Na3SbS4 (I-43m): choosing the pressure to reach a target density

We want to find the pressure at which Na3SbS4 (I-43m) has a density of 3.09 g/cm³, give or take 0.01 g/cm³. The runs use r2SCAN in VASP 6.6.1. For this question the available settings are 0, 0.5, 1 and 2 GPa. Intermediate values cannot be run.

The first run, at 1 GPa, gives 3.00 g/cm³.
The result so far is too low, and pressure raises the density. On that basis the search continues with 2 GPa, which returns 3.09 g/cm³.
The result lies within the tolerance, which completes the search after two runs.